The task is to find the strain along [111] under uniaxial stress at which the transverse strain of Al2Au (antifluorite) reaches -0.31 %, to within 0.03 %. Calculations with r2SCAN in the unnamed plane-wave code are used to answer it. The settings that can be calculated are -1, -0.5, +0.5 and +1 %. Values in between cannot be run.

At +0.5 % the result is -0.14 %. The result stands too high, and a crystal that is stretched in one direction usually shrinks across it. On that basis +1 % is chosen next and gives -0.29 %. That is within tolerance. The required setting is +1 %, giving -0.29 % against a target of -0.31 %, found in two runs.